At which biaxial strain in the (10-10) plane does MnS (NiAs type) have a maximum atomic spin moment of 3.878 μB? A deviation of up to 0.007 μB is accepted. The search uses r2SCAN+rVV10 calculations run in VASP. Before these calculations, all structures were relaxed with PBEsol. The set of accessible settings is limited to -1, -0.5, 0, +0.5 and +1 %.

The search starts at 0 %. The result is 3.892 μB.

The result lies above the target. The direction of change is not yet known. A second run follows at -0.5 %. It gives 3.859 μB.

The settings -0.5 % and 0 % are neighbours in the range. The target of 3.878 μB lies between their results. Neither result is within the tolerance. The closer one is 0 %, with 3.892 μB. A straight line between the two results reaches the target at about -0.21 %.